The question in this part is which of 10 crystals that contain barium has a formation energy of -1.205 eV/atom, within 0.090 eV/atom, where the formation energy is calculated for one candidate at a time with rSCAN in VASP 6.6.1.

The following table gives the mean atomic mass of each candidate, which was known before the search.

| candidate | mean atomic mass (u) |
|---|---|
| BaTe (rock salt) | 132 |
| BaZrGa2O6 (P4/mmm) | 46 |
| BaCa2PbBiSbS (I4mm) | 112 |
| Ba2NaClO6 (Fm-3m) | 43 |
| BaRh2As2 (I4/mmm) | 99 |
| BaSr3Sb2O (I4mm) | 94 |
| BaSrTi2O6 (R3m) | 42 |
| BaTiO3 (cubic perovskite) | 47 |
| BaTiO3 (P4mm) | 47 |
| Ba2PCl (R-3m) | 85 |

Earlier results for crystals that contain barium show that those with a higher mean atomic mass mostly also have a higher formation energy, and this trend was used to guide the choice of candidates.

The search begins with BaSrTi2O6, for which the calculation gives -3.457 eV/atom. This is too low, so the next candidate should have a higher mean atomic mass: BaCa2PbBiSbS, with a mean atomic mass of 112 u, which gives -1.182 eV/atom. This is close enough to the target of -1.205 eV/atom, so this crystal is the one that was sought, found after two runs.